The task is to find the strain along [110] under uniaxial stress at which the volume per atom of La3Ta2N3O4 (I-4m2) reaches 13.82 Å³, within 0.01 Å³. Calculations with PBEsol in the unnamed code answer it. The search is limited to -2.25, -1.5, -0.75 and 0 %. Runs cannot be made at any other setting.

At 0 %, the first calculation gives 13.88 Å³. So far the result is too high. Since stretching a crystal usually gives it more volume, the search moves to -0.75 %. That run gives 13.85 Å³. The last two runs define a straight line. It meets the target near -1.50 %. The run is made at -1.5 %, the nearest setting, and gives 13.82 Å³. The result meets the target of 13.82 Å³ within the tolerance. The search stops after three runs.

The runs above are summarized in the table below. They are listed in the sequence in which they were run.

```
strain (%)  volume per atom (Å³)
0                          13.88
-0.75                      13.85
-1.5                       13.82
```